The question is at which strain along [001] under uniaxial stress the band gap of Cd3HgSeS3 (Pm) reaches 0.334 eV, within 0.006 eV. Calculations with PBEsol in GPAW answer it. Calculations are available only at -1.5, 0, +1.5 and +3 %, so the answer must be chosen from these settings.

A first calculation at 0 % yields 0.377 eV.
This is too high, and one run does not show which way to go, so a second run follows at -1.5 %. It gives 0.410 eV.
A linear estimate from the last two results puts the target at about +2.0 %, so the run is made at +1.5 %, the closest setting available, and gives 0.338 eV.
This meets the target of 0.334 eV within the tolerance, and no further runs are needed.